Among 10 crystals of space group P3m1 that contain arsenic, we look for one whose maximum zone-centre phonon frequency without LO shift comes to 365.83 cm⁻¹, allowing 10.00 cm⁻¹ either way. We calculate the maximum zone-centre phonon frequency without LO shift with PBEsol in the unnamed plane-wave code, one crystal at a time. Earlier calculations give us the bulk modulus of every candidate. These values are collected in the following table.

| candidate | bulk modulus (GPa) |
|---|---|
| In6SbAs5 | 53 |
| AlB5As2P4 | 132 |
| Al6SbAs5 | 68 |
| Ga2SbAsN2 | 90 |
| In6Sb3As2P | 49 |
| Ga6SbAs5 | 65 |
| Ga2In4As3P3 | 64 |
| Al3Ga3SbAs5 | 66 |
| In2SbAs | 48 |
| Mg2AsI | 23 |

Among crystals of space group P3m1 that contain arsenic, a higher bulk modulus mostly goes together with a higher maximum zone-centre phonon frequency without LO shift, as earlier results show. This gives us a useful hint for choosing the next candidate. We start with Al6SbAs5, whose maximum zone-centre phonon frequency without LO shift comes out as 381.17 cm⁻¹. The result is above the target. Moving to a lower bulk modulus leads to Al3Ga3SbAs5, whose bulk modulus is 66 GPa. The calculation gives 369.54 cm⁻¹. This lies close enough to 365.83 cm⁻¹, so the search ends with this crystal after two runs.